To find the biaxial strain in the (001) plane at which the band gap of KMgH3 (cubic perovskite) comes to 2.365 eV (within 0.005 eV), I did a series of PBE calculations with ABINIT 10.8.3. For the setting itself, the options are limited to -0.75, 0, +0.75 and +1.5 %.

I started at 0 %, which gave 2.435 eV. Since the value was too high and a single run gives no direction, I tried -0.75 % next and got 2.469 eV. The last two runs, joined by a straight line, point to roughly +1.54 %. I used +1.5 %, the closest available, and it gave 2.364 eV. This lands close enough to the target of 2.365 eV, and the search ended after three runs.